For ZnSiN2 (P3m1), we look for the biaxial strain in the (11-20) plane at which the maximum zone-centre phonon frequency without LO shift equals 1008.2 cm⁻¹ to within 2.0 cm⁻¹. Each run uses PET-MAD-S 1.6 in UPET. The available runs cover 0, +1, +2 and +3 % and no other settings.

Starting from 0 %, the calculation returns 1020.5 cm⁻¹. Run one was made at the edge of the available settings. Its value was too high, which leaves settings on one side only. Setting +2 % comes next and gives 993.8 cm⁻¹.

From the last two runs, a linear estimate gives +0.9 %. At +1 %, the closest available setting, the result is 1007.5 cm⁻¹. With this, the target is met and the search is complete.